Which of the crystals of space group Im-3m has the wanted Debye temperature: work so far

We are looking for a crystal among 11 crystals of space group Im-3m whose Debye temperature is 186.2 K, to within 10.0 K. Each candidate is calculated with PET-OMAD-S in UPET, one after the other.

We start from the mean nearest-neighbour distance of each candidate, which earlier calculations provide:

| candidate | mean nearest-neighbour distance (Å) |
|---|---|
| YSc3Cu4 | 2.8289 |
| YSc3Ag4 | 2.9746 |
| V3Rh12Sb | 2.6348 |
| Re3MoO12 | 1.8690 |
| VRh12Sb3 | 2.6917 |
| SrCa3Pb12 | 3.4240 |
| TaW7 | 2.7440 |
| ScAl3Ir4 | 2.6315 |
| AgSe3 | 2.7324 |
| LiSc3Pd4 | 2.7761 |
| Li3ScPd4 | 2.6289 |

Within crystals of space group Im-3m, earlier results link a larger mean nearest-neighbour distance to a lower Debye temperature in most cases. This relation shapes the choice of candidates.

A first run for ScAl3Ir4 yields 404.5 K. The target lies lower, so we went to a crystal with a larger mean nearest-neighbour distance: YSc3Ag4, at 2.9746 Å, which gives 258.0 K. Since the value is too high, we picked SrCa3Pb12, which has a larger mean nearest-neighbour distance of 3.4240 Å. The result is 135.4 K. After three runs, we stop here without a suitable crystal. To meet the target of 186.2 K, the mean nearest-neighbour distance should lie between 2.9746 Å and 3.4240 Å, as both our results and the search rule indicate. No remaining candidate has mean nearest-neighbour distance in that interval. The closest we came was SrCa3Pb12, with 135.4 K.